We want to find the strain along [11-20] under uniaxial stress at which Ru3Mo (P-6m2) has a Fermi velocity of 4.781 ×10⁵ m/s, with a tolerance of 0.005 ×10⁵ m/s. To do this, we run rev-vdW-DF2 calculations in CP2K at several settings. The structures themselves come from an earlier relaxation with PBE, not from the method used for the properties. Only a fixed set of settings is available for the runs, namely -1.5, 0, +1.5 and +3 %.

To start, we try +3 %, which gives 4.674 ×10⁵ m/s. With the starting setting at one extreme and its result too low, the remaining options all lay in one direction. Following that direction, 0 % was run next and gave 4.762 ×10⁵ m/s.

That was a step the right way, yet too small. The next run is further on, at -1.5 %, and it yields 4.781 ×10⁵ m/s. The value is within the tolerance, which completes the search after three runs.